Among 13 films with (10-10) faces, I search for a surface energy of 0.713 J/m² within 0.090 J/m², using SevenNet-l3i5 in SevenNet 0.13.0 for one candidate after another.

The table gives the mean nearest-neighbour distance of each candidate, taken from earlier calculations.

| candidate | crystal structure | film | mean nearest-neighbour distance (Å) |
|---|---|---|---|
| RhBi(10-10) | NiAs type | 10.9 Å | 2.755 |
| MgGa3Ni4(10-10) | R-3m | 3.6 Å | 2.394 |
| MgTe(10-10) | NiAs type | 10.9 Å | 2.946 |
| Cu5Pt(10-10) | P-3m1 | 4.5 Å | 2.452 |
| TiMoN2(10-10) | P-3m1 | 7.4 Å | 2.076 |
| Cr2C(10-10) | P-3m1 | 12.1 Å | 1.949 |
| Sc2CO(10-10) | R-3m | 5.6 Å | 2.088 |
| CoRu(10-10) | P-3m1 | 9.2 Å | 2.468 |
| NbN(10-10) | NiAs type | 10.3 Å | 2.199 |
| NiCu(10-10) | R-3m | 5.7 Å | 2.435 |
| Zr3Te2S(10-10) | R32 | 7.4 Å | 2.714 |
| MgZnO2(10-10) | R-3m | 4.4 Å | 1.917 |
| TiTaB2(10-10) | R-3m | 5.6 Å | 2.082 |

In earlier results for films with (10-10) faces, the surface energy mostly falls as the mean nearest-neighbour distance rises, so a larger mean nearest-neighbour distance points to a lower surface energy. I picked candidates on that basis.

My first calculation is for NbN(10-10) and gives 2.021 J/m².

Too high, so next comes Zr3Te2S(10-10) with a larger mean nearest-neighbour distance of 2.714 Å, giving 0.686 J/m².

So this crystal is the one I was looking for, found after two runs.